For NaCl (rock salt), the thickness of a film with (110) faces was sought at which the electron affinity equalled 2.043 eV to within 0.004 eV. The runs used PBE in Quantum ESPRESSO. Calculations could be carried out only at 4, 8.1, 12.1 and 16.1 Å.

Starting at 4 Å, the calculated value was 2.053 eV. A value that was too high came from the first run, which had used the setting at the end of the range. The search therefore continued with 12.1 Å on the only side left, and this run gave 1.990 eV. Since the target fell between the values at 4 Å and 12.1 Å, 8.1 Å was chosen next. It gave 2.044 eV. This was within the tolerance of the target, and the search ended after three runs.

All runs were recorded in the following table in the sequence in which they were made.

```
thickness (Å),electron affinity (eV)
4,2.053
12.1,1.990
8.1,2.044
```